The thickness of a film with (10-10) faces at which RbC8 (P6/mmm) reaches a given work function

The question here is what thickness of a film with (10-10) faces brings the work function of RbC8 (P6/mmm) to 3.310 eV, within 0.003 eV. Runs with LDA in VASP are used to find it. Within this data set, results can only be looked up at 4.3, 8.5, 12.8 and 17.1 Å.

A first run is made at 4.3 Å. It gives 4.396 eV. The search started at one end of the available settings. That first value is too high, so the remaining candidates all lie on one side, and 12.8 Å comes next. Its result is 3.317 eV. Since the last step did not go far enough, 17.1 Å is tried next, and it gives 3.310 eV. This is within the tolerance, and the search ends after three runs.